Identifying a crystal of suitable volume per atom among crystals of space group Pbcm

Among 9 crystals of space group Pbcm, the aim is to find one whose volume per atom equals 22.2 Å³ to within 0.4 Å³. Candidates are calculated one after another with PBE+U in VASP. The mean atomic mass of each candidate is already known and is listed below.

\begin{tabular}{lr}
\hline
candidate & mean atomic mass (u) \\
\hline
NaYVO4 & 32 \\
GdZrAgO4 & 60 \\
KYMnO4 & 35 \\
CsVO3 & 46 \\
RbVO3 & 37 \\
KVO3 & 28 \\
EuCrPb3 & 165 \\
KLaVO4 & 42 \\
NaLuVO4 & 45 \\
\hline
\end{tabular}

Earlier results for crystals of space group Pbcm show that those with a higher mean atomic mass mostly have a larger volume per atom. This guides the choice of candidates.

The calculation for KYMnO4, taken first, yields 13.3 Å³. The result lies below the target. The search therefore moves to GdZrAgO4, whose mean atomic mass is higher at 60 u, and obtains 15.5 Å³. Too low a value calls for a higher mean atomic mass, so EuCrPb3 (165 u) follows. It gives 29.5 Å³. After three runs, the search is closed without a result. The rule used to guide it, combined with the values found, requires a mean atomic mass between 60 u and 165 u, and none of the candidates not yet tried lies in that range. Of the crystals computed, GdZrAgO4 came closest, with 15.5 Å³.